We look for the biaxial strain in the (100) plane that brings the in-plane stress of TiGeO4 (Cmmm) to 5.62 GPa within 1.00 GPa, calculating with PBE+U in SIESTA 5.4.2. Calculations are available only at the following settings: -2, -1, +1 and +2 %.

A first calculation at +2 % returns 9.39 GPa.

Because more stretching needs more tensile stress, a result that is too high tells us which side to search next. The protocol takes +1 % and obtains 5.01 GPa.

With this the target of 5.62 GPa is met within the tolerance, and the search is complete.